Finding the thickness of a film with (11-20) faces that gives KBrO3 (R3m) a chosen band gap

Suppose we need the band gap of KBrO3 (R3m) to be 4.75 eV, to within 0.01 eV. At which thickness of a film with (11-20) faces does that happen? Calculations with r2SCAN in the unnamed code can tell us. Before these calculations, the crystal structures had been relaxed with PBE. Before you choose, check which settings are available. The calculations exist only for 9.1, 12.1, 15.1 and 18.1 Å.

Our first try is at 18.1 Å, and it gives 4.51 eV.

At this point the search has one direction open: the first run used an end setting and its value was too low. So 15.1 Å is next, and it gives 4.56 eV.

The direction was right, yet the step was too small. Going on to 12.1 Å gives 4.69 eV.

That moved toward the target but fell short. The next run is at 9.1 Å, further along, and gives 4.75 eV.

That is within the tolerance of the target, so the search is finished.